Determination of the strain along [010] under uniaxial stress at which Co4RuSi10 (C2/m) attains a specified volume per atom

For Co4RuSi10 (C2/m), the strain along [010] under uniaxial stress is to be found at which the volume per atom equals 13.166 Å³ within 0.006 Å³. Runs are made with PBE in VASP 6.6.1. Runs are limited to the following settings: -1.5, -0.75, 0, +0.75 and +1.5 %.

A first calculation is made at +1.5 %, with the result 13.255 Å³. So far the value is too high. It is known that stretching a crystal usually gives it more volume, and the search is therefore moved to 0 %, where 13.194 Å³ results. From a straight line through the two latest points, the target is expected at about -0.69 %. A run at -0.75 %, the nearest possible setting, gives 13.168 Å³. The tolerance is met, and no further runs are needed. In all, three runs were made.